Using UPET 0.3.1 with PET-OMat-S, the elastic constant C33 is calculated for one of 8 crystals that contain yttrium after another, until one comes within 4.0 GPa of 73.3 GPa.

Here are the candidates together with their formation energy, as found in earlier calculations.

```
candidate          formation energy (eV/atom)
Y3Sc2AlN6 (P3m1)                      −1.6438
CeY (R-3m)                             0.0892
YCrGe3 (P6_3/mmc)                     −0.3413
Y2Ga8Cu (P4/mmm)                      −0.4106
YCoPb5 (P4/mmm)                       −0.0014
Y2AgGe2 (P4/mbm)                      −0.7315
YMn2Sb2 (P-3m1)                       −0.2580
YScSn (I4/mmm)                        −0.6678
```

Earlier results for crystals that contain yttrium show that those with a higher formation energy mostly have a lower elastic constant C33, which helps guide the choice. A first calculation for Y2AgGe2 yields an elastic constant C33 of 133.6 GPa. That is too high, so the next candidate has a higher formation energy: Y2Ga8Cu, with −0.4106 eV/atom. It gives 120.0 GPa. That is above the target. Next comes YCoPb5, with a higher formation energy of −0.0014 eV/atom, and it gives 68.0 GPa. The value falls short, so the search turns to YMn2Sb2, whose formation energy is lower at −0.2580 eV/atom. Its result is 73.8 GPa. This is the crystal that was being looked for, so the search ends here.